This search looked for the pressure that brought the electronic permittivity of La2O3 (P-3m1) to 4.90, with a tolerance of 0.01, using PBEsol in VASP. Calculations could be carried out only at 0, 3, 6 and 9 GPa.

Starting at 0 GPa, the calculated value was 4.87. A value that was too low came from the first run, which had used the setting at the end of the range. The search therefore continued with 3 GPa on the only side left, and this run gave 4.92. Between the neighbouring settings 0 GPa and 3 GPa the result crossed the target of 4.90, but neither setting gave a value within the tolerance, so no setting was found. The closest was 3 GPa at 4.92. On a straight line between the two results, the target was reached at about 1.8 GPa.